We want to find, among 13 films with (110) faces, a crystal with a surface energy of 0.71 J/m², allowing 0.02 J/m² either way. The surface energy is calculated for one candidate after another with Stillinger-Weber in LAMMPS.

From earlier calculations, we already know the mean nearest-neighbour distance of each candidate. They are listed here.

| candidate | crystal structure | film | mean nearest-neighbour distance (Å) |
|---|---|---|---|
| CdS(110) | zinc blende | 16.8 Å | 2.53 |
| CdTe(110) | zinc blende | 6.9 Å | 2.82 |
| Cd3SeS2(110) | Cmc2_1 | 18.8 Å | 2.54 |
| ZnSe(110) | zinc blende | 15.9 Å | 2.45 |
| ZnS(110) | zinc blende | 5.7 Å | 2.34 |
| Zn2CdS3(110) | Cmc2_1 | 5.8 Å | 2.38 |
| Cd2SeS(110) | I-42d | 8.4 Å | 2.55 |
| HgZnTe2(110) | I-42d | 6.7 Å | 2.68 |
| CdZnS2(110) | I-42d | 7.9 Å | 2.40 |
| HgS(110) | zinc blende | 8.4 Å | 2.54 |
| HgSe(110) | zinc blende | 8.8 Å | 2.63 |
| CdSe(110) | zinc blende | 11.0 Å | 2.62 |
| ZnTe(110) | zinc blende | 17.1 Å | 2.64 |

When we look at earlier results for films with (110) faces, a larger mean nearest-neighbour distance tends to go with a lower surface energy. That gives us a sensible way to choose.

We start with Cd2SeS(110). The calculation gives 0.85 J/m².

We are above the target, so we go to ZnTe(110), whose mean nearest-neighbour distance of 2.64 Å is larger. This gives 0.72 J/m².

We are now close enough to the target of 0.71 J/m², and this crystal is the one we wanted.